Here we look for a crystal with a maximum atomic spin moment of 0.90 μB, within 0.10 μB, among 9 crystals that contain nickel. One candidate at a time is calculated with revPBE using GPAW 26.7.0. One detail to keep in mind is that the crystal structures were relaxed with PBEsol before these calculations were made.

Before we start, let's look at the density of states near the Fermi level of each candidate, as found in earlier calculations.

| candidate | structure | DOS within 0.2 eV of the Fermi level (states/eV per atom) |
|---|---|---|
| Fe3NiPt | P4mm | 0.80 |
| NiPd | P-3m1 | 1.90 |
| Fe3Co2Ni | Cmmm | 0.88 |
| Fe2CoNi | P4/mmm | 1.15 |
| NiIrRuGe | P4mm | 0.96 |
| MnNi2Sn | Heusler | 0.64 |
| Fe2Co3Ni3 | P-4m2 | 0.74 |
| MnFeNi3Pd3 | Pmm2 | 0.69 |
| CoNiW2 | P4/mmm | 1.16 |

Among crystals that contain nickel, those with a higher density of states near the Fermi level have mostly shown a smaller maximum atomic spin moment in earlier results. That rule guides the choice here.

1. To start, we calculate MnFeNi3Pd3 and obtain 3.55 μB.
2. That is too high, so next is a crystal with a higher density of states near the Fermi level: NiPd, at 1.90 states/eV per atom. It gives 0.84 μB.

That value is close enough to the target of 0.90 μB, and this crystal is the one the search was after. It took two runs.